Aim: among 11 crystals of space group Cm that contain oxygen, find one with a volume per atom of 14.6 Å³ (tolerance 0.2 Å³). Each candidate is calculated in turn with PBE+D3(BJ), using the unnamed plane-wave code. Before starting, the mean atomic mass of each crystal is available, as follows.

```
candidate,mean atomic mass (u)
MgSn3O4,56
W3MoS2O6,67
W4S3O5,76
W3MoS4O4,70
VWMo2S6O2,54
NaHf2HO5,51
NaZr2HO5,32
NaTi2HO5,22
VWMo2SO7,48
W3MoS6O2,73
VWMo2SeO7,51
```

For crystals of space group Cm that contain oxygen, a higher mean atomic mass has mostly gone with a larger volume per atom in earlier results. This guides the choice here. Began with NaHf2HO5 and got 12.7 Å³. That is below the target. Moved to a higher mean atomic mass with W3MoS4O4, at 70 u. Result: 14.7 Å³. Match found: this is the crystal that was looked for. Search closed.